## Finding the share of Si replaced by Sn that gives Si5Ge3 (Cm) a chosen volume per atom

Using PET-MAD-S 1.6 in UPET, we look for the share of Si replaced by Sn at which Si5Ge3 (Cm) has a volume per atom of 29.9 Å³, give or take 0.5 Å³. Runs are limited to 0, 40, 60, 80 and 100 %, and no other setting can be chosen.

At 100 %, the first calculation gives 32.2 Å³. The first run used the setting at one end of the available range, and its result was too high. That leaves only the settings on one side, so the workflow moves on to 80 %, which gives 30.1 Å³. That is close enough to 29.9 Å³ to fall within the tolerance, and the search stops after two runs.